# How we picked a crystal by its band gap from crystals that contain mercury

Among 11 crystals that contain mercury, we looked for a crystal whose band gap came to 0.84 eV, to within 0.09 eV, running LAK in VASP 6.6.1 for one candidate at a time. Before any of this, the crystal structures had been relaxed with PBEsol.

This was the mean atomic mass we already knew for each candidate:

```
candidate    structure  mean atomic mass (u)
Sr2InCdHg4        R-3m                   151
MgHgSe2           P3m1                    96
Zn2HgSe2S        I-4m2                    87
CuHg2P            Cmcm                   124
Cs2HgBiF6        Fm-3m                    79
GaInHgS4           I-4                    73
Cd2Hg3Te4Se       Imm2                   142
HgAs2O6          P-31m                    50
HgS             P3_121                   116
Mg3HgF8           C2/m                    35
Cd5HgSeS5         P3m1                    83
```

For crystals that contain mercury, earlier results suggested that when the mean atomic mass was higher, the band gap was mostly smaller. That steered the choice.

Our first calculation was for Mg3HgF8 and gave a band gap of 4.04 eV.

Since the result was above the target, we moved to a higher mean atomic mass and took CuHg2P (124 u), which gave 0.00 eV.

The linear estimate from the last two results gave a mean atomic mass of about 105 u for the target. Nearest among the rest was MgHgSe2, at 96 u, with a result of 0.89 eV.

So this was the crystal we had been looking for.